Calculations with PBE in SIESTA 5.4.2 are used to identify which of 10 crystals that contain beryllium reaches a minimum direct gap of 3.097 eV, within 0.100 eV, by taking the candidates one at a time. It should be kept in mind that the geometries come from a prior relaxation with PBEsol. We already have the mean atomic mass for all candidates, and it is listed below.

\begin{tabular}{lrr}
\hline
candidate & structure & mean atomic mass (u) \\
\hline
ZnBe2CdO4 & Pm & 32.5 \\
ZnBe3O4 & Amm2 & 19.6 \\
BeCd3O4 & P3m1 & 51.3 \\
Be3CdSe2S2 & R3m & 45.2 \\
Zn3BeO4 & P3m1 & 33.6 \\
LiBeAs & P4/nmm & 30.3 \\
Be3HgSe2S2 & R3m & 56.2 \\
ZnBeCd4Te4Se2 & P3m1 & 99.4 \\
Mg3BeO4 & P3m1 & 18.2 \\
MgBe3Se2S2 & R3m & 34.2 \\
\hline
\end{tabular}

Since earlier results for crystals that contain beryllium show that a higher mean atomic mass mostly goes with a smaller minimum direct gap, the mean atomic mass of each candidate serves as a guide in choosing which one to try. For the first candidate, BeCd3O4, the minimum direct gap is found to be 0.203 eV. Because the last value is too low, the next candidate should have a lower mean atomic mass. Mg3BeO4, at 18.2 u, is chosen and yields 3.986 eV. A straight line through the last two results puts the target at a mean atomic mass of about 26.0 u. Of the candidates left, LiBeAs comes nearest, at 30.3 u, and it gives 1.404 eV. Drawing a straight line through the two latest results, we expect the target near a mean atomic mass of 22.4 u. The closest remaining candidate is ZnBe3O4 (19.6 u), which yields 3.740 eV. The results gathered so far, read alongside the rule that steered the search, point to a mean atomic mass somewhere between 19.6 u and 30.3 u for the crystal we are looking for. None of the remaining candidates lies in that range, so the search stops here. Of all the crystals computed, ZnBe3O4 came nearest, at 3.740 eV.